# Which of the crystals of space group P3m1 that contain nitrogen has the wanted band gap

I looked for a band gap of 0.65 eV, within 0.07 eV, among 12 crystals of space group P3m1 that contain nitrogen. Each candidate was calculated in turn, using PBE in FLEUR. All crystal structures come from an earlier relaxation with LDA. The mean atomic mass is already known for every candidate. Here it is:

```
candidate  mean atomic mass (u)
ScAlInN3                     38
Al2InN3                      35
Ga2InN3                      49
YScAlN3                      34
GaBiN2                       77
TiMoCN                       42
GaInAsN                      68
Al4GaInN6                    31
HfMoCN                       75
AlGa2N3                      35
GaB2PN2                      25
HfTiTaN3                     75
```

I chose by mean atomic mass. In earlier results for crystals of space group P3m1 that contain nitrogen, crystals with a higher mean atomic mass mostly have a smaller band gap. I started with ScAlInN3, which gave 1.71 eV. That is too high, so I picked a crystal with a higher mean atomic mass: GaInAsN, at 68 u. It gave 0.00 eV. The value was too low, so the next candidate needed a lower mean atomic mass. Ga2InN3 has 49 u. Its result was 0.62 eV. Ga2InN3 hits the target at 0.62 eV, after three runs.